## Looking through crystals with the Heusler structure for a set value of mean nearest-neighbour distance

Which of these 12 crystals with the Heusler structure reaches a mean nearest-neighbour distance of 2.828 Å, within 0.010 Å? We find out by running MACE-MPA-0 in MACE 0.3.16 on one candidate after another.

The mean atomic mass is already known for every candidate, as listed below.

| candidate | mean atomic mass (u) |
|---|---|
| Ni2RuSn | 84.29 |
| ZrCu2Ag | 81.55 |
| LiIn2Ir | 107.20 |
| AlCu2W | 84.48 |
| Co2NiSn | 73.82 |
| CoAg2Sn | 98.35 |
| Ni2RuGe | 72.77 |
| LiGa2Ag | 63.56 |
| Ni2RuSi | 61.64 |
| MnRh2Sn | 94.87 |
| Al2RhIr | 87.27 |
| AlNi2Mo | 60.08 |

Among crystals with the Heusler structure, a higher mean atomic mass mostly goes with a larger mean nearest-neighbour distance, according to earlier results. That helps us pick the next candidate.

The first candidate, Ni2RuSi, comes out at 2.489 Å.

Below the target, so we choose CoAg2Sn, whose mean atomic mass of 98.35 u is higher, and obtain 2.829 Å.

That is within the tolerance, so the search is over.